### Finding the biaxial strain in the (001) plane that gives Mg3Hf2O7 (Cmc2_1) its wanted volume per atom

Which biaxial strain in the (001) plane gives Mg3Hf2O7 (Cmc2_1) a volume per atom of 11.686 Å³, within 0.030 Å³, is the question here, and calculations with r2SCAN in VASP settle it. We restrict the runs to 0, +1.5, +3 and +4.5 %, and no intermediate settings are computed.

We begin at 0 % and obtain 11.152 Å³.
The search now has a value that is too low. Because stretching a crystal usually gives it more volume, it turns to +3 %, and this run produces 11.612 Å³.
Still short of the target after a step in the right direction, the search proceeds to +4.5 % and finds 11.698 Å³.
This value, 11.698 Å³ at +4.5 %, meets the target, and the search stops.